### Matching a set effective electron mass within crystals of space group C2

Among 12 crystals of space group C2, the search looks for an effective electron mass of 0.293 mₑ, within 0.020 mₑ. Each candidate receives its own calculation with PBEsol in VASP 6.6.1. The table below lists the minimum direct gap for each candidate, taken from earlier calculations.

| candidate | minimum direct gap (eV) |
|---|---|
| Zr2Se3S | 1.68 |
| CaMgZn2Sn2Se8 | 1.31 |
| LiScAs2O7 | 3.65 |
| HfSi4GeO12 | 4.81 |
| Ge2SnO6 | 2.67 |
| AlGa3Ag4Se8 | 0.42 |
| Li6HS2I | 3.63 |
| Si5SnC6 | 1.44 |
| ZnCd2S3 | 1.26 |
| ScGaSi2O7 | 4.15 |
| AlInCdTe2S2 | 1.10 |
| ZnCu2SiSe2S2 | 0.82 |

The search relies on a trend from earlier results for crystals of space group C2: where the minimum direct gap is larger, the effective electron mass is mostly larger as well. Zr2Se3S comes first and gives 0.980 mₑ. The result exceeds the target. The search moves to a smaller minimum direct gap and takes AlGa3Ag4Se8 (0.42 eV), which gives 0.062 mₑ. A straight line through the last two results puts the target at a minimum direct gap of about 0.74 eV. Among the remaining candidates, ZnCu2SiSe2S2 comes nearest (0.82 eV) and gives 0.140 mₑ. The last two results, joined by a straight line, point to a minimum direct gap of about 1.60 eV. Si5SnC6 (1.44 eV) lies nearest and gives 0.291 mₑ. With this match, the search concludes after four runs.